We look for the strain along [001] under uniaxial stress that brings the band gap of Ta2O5 (Cmmm) to 2.15 eV, to within 0.01 eV, calculating with MS2 in VASP 6.6.1. The calculations start from structures that had already been relaxed with PBE. Only the settings 0, +1.5, +3 and +4.5 % were available for the calculations.

Our first run is at 0 %, and it comes out at 2.29 eV.
With the first run at an extreme setting and its value too high, every remaining setting lies on one side of it. Of these, we take +3 % next, and it gives 2.15 eV.
The result is within the tolerance, so the search is complete after two runs in total.